## Finding a given volume per atom among crystals that contain mercury

The target is a volume per atom of 23.68 Å³, within 0.50 Å³, among 13 crystals that contain mercury. Each candidate's volume per atom is calculated in turn with PBE+D3(BJ) in SIESTA.

The candidates and their known mean atomic masses are as follows.

```
candidate          mean atomic mass (u)
SrLa4HgSe8 (I-4)                    105
ZnCdHgSe3 (P3m1)                    103
Mg3HgO4 (Cmmm)                       42
HgPbTeSe (P3m1)                     154
Zn5CdHg2S8 (Pm)                      69
Cd7HgTe2S6 (P3m1)                    90
ZnHgS2 (P6_3mc)                      83
ZnHgTeSe (P3m1)                     118
CdHg5S6 (Pm)                        109
CdHg4Se5 (I-4m2)                    131
HgCdTe2 (P-4m2)                     142
CdHgS2 (P3m1)                        94
ZnCdHgS3 (P3m1)                      79
```

Earlier results for crystals that contain mercury show that those with a higher mean atomic mass mostly have a larger volume per atom. I used this to choose the candidates.

The search begins with ZnHgTeSe, whose volume per atom is 29.26 Å³. The result is above the target, so I took Cd7HgTe2S6, with a lower mean atomic mass of 90 u. It gives 27.01 Å³. The linear estimate from the last two results is a mean atomic mass of about 49 u. The closest remaining candidate is Mg3HgO4, at 42 u, giving 10.88 Å³. A linear estimate through the last two results puts the mean atomic mass at about 80 u. The nearest remaining crystal, ZnCdHgS3 at 79 u, gives 23.83 Å³. That meets the target of 23.68 Å³, and the search stops after four runs.